# Screening films with (11-20) faces for a given ionisation energy

The aim is to find, among 12 films with (11-20) faces, a crystal with an ionisation energy of 6.00 eV, to within 0.10 eV. Each candidate is calculated in turn with HSE06@PBE in GPAW. The crystal structures were relaxed beforehand with PBEsol. The table below lists the band gap of every candidate, taken from earlier calculations.

| candidate | crystal structure | film | band gap (eV) |
|---|---|---|---|
| Al5Ga3In2N10(11-20) | – | 8 Å, In at the surface | 2.5 |
| SrPbF4(11-20) | R-3m | 8.3 Å | 6.1 |
| Ca2BrN(11-20) | R-3m | 7.3 Å | 2.1 |
| BaSrNF(11-20) | R3m | 5.8 Å | 1.2 |
| CdPbSeS(11-20) | R3m | 8.1 Å | 1.9 |
| In2AsP(11-20) | P3m1 | 8.4 Å | 1.9 |
| ZnGaPS(11-20) | R3m | 7.6 Å | 2.9 |
| Pb3TeSeS(11-20) | P3m1 | 6.5 Å | 0.9 |
| Al2SbP(11-20) | P3m1 | 10.2 Å | 1.5 |
| Li3N(11-20) | P6/mmm | 12.6 Å | 1.6 |
| Si3Ge(11-20) | R3m | 9.7 Å, H-capped | 1.6 |
| BaZrS3(11-20) | P3m1 | 6.7 Å | 2.9 |

For films with (11-20) faces, earlier results show band gap and ionisation energy mostly rising together: a larger band gap usually means a higher ionisation energy. I pick candidates accordingly.

The search begins with Ca2BrN(11-20), with an ionisation energy of 3.74 eV.

Below the target, so the next candidate should have a larger band gap. SrPbF4(11-20), at 6.1 eV, gives 7.22 eV.

That is too high, so I turn to a crystal with a smaller band gap: ZnGaPS(11-20), at 2.9 eV. It gives 6.28 eV.

The result is above the target. Next is Al5Ga3In2N10(11-20), whose band gap is smaller at 2.5 eV. It gives 6.02 eV.

That puts it within the tolerance of the target, so this is the crystal sought, found after four runs.